**The share of Si replaced by Ge required for a target volume per atom in Pt2Si (P-62m)**

A series of PBEsol calculations with Quantum ESPRESSO was used to identify the share of Si replaced by Ge at which the volume per atom of Pt2Si (P-62m) comes to 14.891 Å³, within 0.040 Å³. Calculations are available only at the following settings: 0, 33.3, 66.7 and 100 %.

At 0 %, the calculation gives 14.316 Å³. The first run used the extreme setting and returned a value that was too low. This left settings on a single side of it, of which 33.3 % was tried next. The result was 14.571 Å³. From a linear estimate based on the last two runs, the target should be reached near 75 %. The run at 66.7 %, the nearest available setting, gives 14.906 Å³. This agrees with the target of 14.891 Å³ within the tolerance, and the search ends after three runs.